Which of 12 films that contain silicon has an ionisation energy of 6.3 eV, within 0.2 eV? Runs with PBE+D3 in VASP test one candidate at a time. These calculations start from structures relaxed with another method, PBEsol. Table: band gap for each candidate, from earlier calculations.

| candidate | crystal structure | film | band gap (eV) |
|---|---|---|---|
| Li2CdSiO4(100) | C2/m | 4.8 Å | 2.153 |
| SiO2(001) | P4_12_12 | 7.0 Å | 3.610 |
| MgSiN2(11-20) | R3m | 9.2 Å | 1.569 |
| SiC(10-10) | P6_3mc | 10.7 Å, H-capped | 2.568 |
| Si2GeN4(010) | P2_1/m | 5.9 Å | 1.617 |
| Si2GeC(100) | Pmn2_1 | 9.9 Å | 0.370 |
| SiGe7(001) | C2/m | 8.0 Å, H-capped | 1.118 |
| SiGe2Sn(110) | I-42d | 10.3 Å, H-capped | 0.911 |
| SiGeO4(110) | I4_1md | 4.3 Å | 3.125 |
| Ge2SiN4(010) | P2_1/m | 7.6 Å | 0.973 |
| Si2PbC3(11-20) | P3m1 | 9.9 Å | 0.466 |
| SnGeSiC(11-20) | R3m | 7.5 Å | 0.155 |

Guide for the search: in earlier results for films that contain silicon, the ionisation energy is mostly higher where the band gap is larger.

Start with SnGeSiC(11-20). The run gives 4.5 eV.

Below the target. Next candidate: Si2GeN4(010), with a larger band gap of 1.617 eV. Result: 6.2 eV.

This crystal is the one sought. The search ends.